Target: a volume per atom of 12.27 Å³ for Fe2CoNi3Pt2 (Pmmm), within 0.04 Å³. Calculations with r2SCAN in VASP 6.6.1 search over pressure. Only the settings 0, 4, 8 and 16 GPa are available for runs.

Run one: 4 GPa, with 12.07 Å³.

So far the result is too low, and pressure lowers the volume per atom. The search therefore moves to 0 GPa: 12.29 Å³.

The result lies within tolerance, and the search is complete after two runs.